Here the goal is a density of states near the Fermi level of 1.0 states/eV per atom, to within 0.1 states/eV per atom, and the candidates are 14 crystals of space group Pmmm. Using PBE in FLEUR MaX-R8.1, we calculate them one at a time. The atomic positions and cell shapes come from an earlier relaxation with PBEsol. What we already know is the mean atomic mass of each crystal:

```
candidate   mean atomic mass (u)
ZrTi2NbSi4                 49.03
ZnGeB4                     30.21
ZnPbB4                     52.64
TiCoRuMo                   75.95
Ni2CuIr                    93.29
Ti3Al5                     34.81
Ni3Pd                      70.62
FeCo2Pt                    92.20
GaIn3P4                    67.26
ZnSnB4                     37.89
TaNbMo2                   116.44
MnFe2Ni3                   57.12
Zr2TaNbSi4                 71.08
Na6CS                      22.75
```

Previous results give us a rule of thumb for crystals of space group Pmmm. When their mean atomic mass is higher, their density of states near the Fermi level is mostly higher too, and this guides the choice.

The first candidate is Ti3Al5, with a density of states near the Fermi level of 0.6 states/eV per atom. The value lies below the target. A crystal with a higher mean atomic mass should help, so MnFe2Ni3 (57.12 u) is next, giving 1.0 states/eV per atom. So this is the crystal we set out to find, and it took two runs to get there.